## Adjusting the share of Cd replaced by Mg to reach a target longitudinal speed of sound in CdS (zinc blende)

A value of the share of Cd replaced by Mg is looked for at which the longitudinal speed of sound of CdS (zinc blende) lies within 0.10 km/s of 4.96 km/s. The calculations are done in the unnamed plane-wave code with HSE06. The choice of settings is limited, since a run can be set up only at 0, 25, 50, 75 and 100 %.

The search is started at 75 %, where 5.57 km/s is obtained. Since the value is too high and the right direction is not yet known, a second run is made at 50 %. This gives 4.97 km/s. The result is close enough to the target, 4.96 km/s, and no further runs are needed. In total, two runs were made.